This section determines the pressure that brings the lattice parameter c of ZrHfNb2Si4 (Pmmm) to 7.56 Å within 0.01 Å. The calculations use PBEsol in VASP 6.6.1. The setting must come from the list 0, 3, 6 and 9 GPa, as these are the only values at which a run is possible.

The search opens with a run at 0 GPa. It yields 7.59 Å.
So far the value is too high. Given that pressure usually shortens the lattice parameters, the search turns to 6 GPa, where the calculation yields 7.53 Å.
A straight line through the two latest runs meets the target near 3.0 GPa. The closest setting on offer is 3 GPa. It returns 7.56 Å.
Here the result reaches the target of 7.56 Å within the tolerance, and the search ends.